## Determination of the biaxial strain in the (001) plane at which YSe (rock salt) attains a specified Fermi velocity

At which biaxial strain in the (001) plane does the Fermi velocity of YSe (rock salt) come to 8.17 ×10⁵ m/s, to within 0.03 ×10⁵ m/s? This is answered here by PBEsol calculations using the unnamed plane-wave code. Calculations are available only at the settings -2, -1, 0, +1 and +2 %.

Starting at −1 %, the calculation yields 8.67 ×10⁵ m/s. Too high a value is obtained, and with one run alone the direction cannot be judged. A second run at −2 % gives 8.77 ×10⁵ m/s. The last step went in the wrong direction, so +1 %, on the other side, is tried next. It gives 8.33 ×10⁵ m/s. A linear estimate from the last two results places the target near +2.1 %. The closest setting available is +2 %, which yields 8.18 ×10⁵ m/s. The result agrees with the target, 8.17 ×10⁵ m/s, to within the tolerance. The search is therefore stopped.